Locating the biaxial strain in the (001) plane at which K2GeAs2 (Ibam) attains a given density

For K2GeAs2 (Ibam), the biaxial strain in the (001) plane is sought at which the density equals 3.14 g/cm³ to within 0.01 g/cm³. The calculations employ PBEsol and were run in GPAW 26.7.0. The available settings are limited to 0, +1, +2 and +3 %, and calculations at intermediate values are not possible.

The initial run was made at +2 % and produced 3.20 g/cm³. Because stretching a crystal usually lowers its density, a value that is too high indicates which side of the range to pursue. The run at +3 % was chosen on that basis and yields 3.14 g/cm³. The result is within the tolerance, so no further runs are required.